At which pressure does the lattice parameter a of LaB6 (Pm-3m) come to 4.091 Å, to within 0.003 Å? We answer this question with WC calculations in GPAW. Calculations are available only at the following settings: 0, 2, 4, 6 and 8 GPa.

The first run, at 4 GPa, gives 4.103 Å. We know from physics that pressure usually shortens the lattice parameters. With the present value too high, the appropriate next setting is 6 GPa, and the calculation there gives 4.089 Å. This value is close enough to 4.091 Å, and the search is complete after two runs.